Selecting a crystal by mean nearest-neighbour distance from among crystals of space group P3m1

Target: a mean nearest-neighbour distance of 2.46 Å, within 0.02 Å, among 9 crystals of space group P3m1. Candidates are calculated sequentially with r2SCAN+SOC in the unnamed code.

The candidates, with their known values of mean atomic mass, are as follows.

```
candidate,mean atomic mass (u)
ScIn2BN4,42.68
TiMo2SiC4,39.49
NiTeSe,88.42
MgZrSeC,51.63
MgCdHgSe3,95.70
Si2Ge3C,47.68
Sc3Ga5N8,37.22
Si11Pb,43.01
Ga3AlN4,36.52
```

Among crystals of space group P3m1, a higher mean atomic mass has mostly gone with a larger mean nearest-neighbour distance in earlier results. The search uses this to decide which candidate to try.

For the first candidate, Ga3AlN4, the result is 1.92 Å.

As the value falls short of the target, a crystal with a higher mean atomic mass is chosen next. This is MgCdHgSe3, at 95.70 u, and the result is 2.62 Å.

A straight line through the last two results puts the target at a mean atomic mass of about 82.17 u. Of the remaining candidates, NiTeSe comes closest (88.42 u), and it gives 2.47 Å.

This crystal meets the target of 2.46 Å, which concludes the search after three runs.